### Which of the films that contain indium has the surface energy we want?

Calculations with PBE in the unnamed plane-wave code are made one candidate at a time, to find which of 11 films that contain indium has a surface energy of 0.47 J/m², within 0.06 J/m². Previous calculations supply the mean nearest-neighbour distance for all of the candidates, collected here.

```
candidate        crystal structure    film  mean nearest-neighbour distance (Å)
ScAlIn2N4(010)                  Cm   8.6 Å                                1.982
Y3In2N5(11-20)                R-3m   6.9 Å                                2.219
Ga3InSb4(11-20)                R3m   8.9 Å                                2.702
In2SbAs(100)                 P-4m2  20.4 Å                                2.748
InAu2Sb(010)                P2_1/m   8.6 Å                                2.834
La6MgIn(010)                    Cm   7.5 Å                                3.373
In3Ni2(0001)                 P-3m1  10.7 Å                                2.663
InBi(11-20)              NiAs type   4.3 Å                                3.142
Ga4InSb5(11-20)                R3m   8.9 Å                                2.697
ScNbInC(10-10)              P6_3mc   5.6 Å                                2.399
GaInO3(0001)                   R-3  19.1 Å                                2.009
```

Earlier results for films that contain indium show that those with a larger mean nearest-neighbour distance mostly have a lower surface energy, which helps guide the choice.

The first candidate is In3Ni2(0001), and its surface energy comes out as 0.99 J/m². Too high, then. Next is InBi(11-20), whose mean nearest-neighbour distance of 3.142 Å is larger, and it yields 0.21 J/m². A linear estimate aims at a mean nearest-neighbour distance of about 2.982 Å, and InAu2Sb(010), at 2.834 Å, is the nearest candidate remaining. It gives 0.28 J/m². To bring the value up, a crystal with a smaller mean nearest-neighbour distance is chosen: Ga4InSb5(11-20), at 2.697 Å. It gives 0.38 J/m². In the end, no crystal turned up. Between 2.663 Å and 2.697 Å is where the mean nearest-neighbour distance of the sought crystal ought to fall, according to both the rule behind the search and the values obtained so far, but every candidate not yet tried lies outside that band. The best near miss was Ga4InSb5(11-20), at 0.38 J/m².